Among 13 crystals of space group R3m, I want one whose minimum optical phonon frequency is 43.01 cm⁻¹, within 5.00 cm⁻¹. I run PET-OMat-S in UPET 0.3.1, one candidate after another. Each candidate's bulk modulus, taken from earlier calculations, is shown below.

```
candidate,bulk modulus (GPa)
CoPtRu2Si8,161.4
TiNi9Mo2,208.5
TiNbMoC2,225.1
V2NiPtSi2,157.9
B2PN,216.1
Si3GeSn4,46.4
Al4CoAs4Se,60.8
MgHg4Te2Se3,37.7
Al8SbAs2P5,71.6
Zn2AuPdGe2,88.6
MgGeN2,125.2
Ti2AlPt2P,137.5
Cd5Te4Se,36.0
```

Among crystals of space group R3m, a higher bulk modulus has mostly gone with a higher minimum optical phonon frequency in earlier results. This guides my choice.

First candidate: MgHg4Te2Se3. Result: 15.49 cm⁻¹. Too low a result was obtained, and the next candidate, Al4CoAs4Se, was picked for its higher bulk modulus of 60.8 GPa. Its result is 44.03 cm⁻¹. That matches 43.01 cm⁻¹, so the search ends here.